The aim is to find the biaxial strain in the (11-20) plane at which the minimum direct gap of LiAlO2 (R-3m) reaches 8.48 eV, to within 0.02 eV. This is answered with HSE06@PBE calculations in GPAW 26.7.0. Each structure had already been relaxed with PBEsol, and these calculations were performed on the resulting geometries. The set of permitted settings is limited to -0.8, 0, +0.8 and +1.6 %, and any run must use one of these.

At 0 %, the starting point, the result is 8.38 eV. Since the result falls short of the target and one run alone cannot indicate the direction, a second run at -0.8 % is made. This gives 8.49 eV. The target is reached to within tolerance, and the search ends.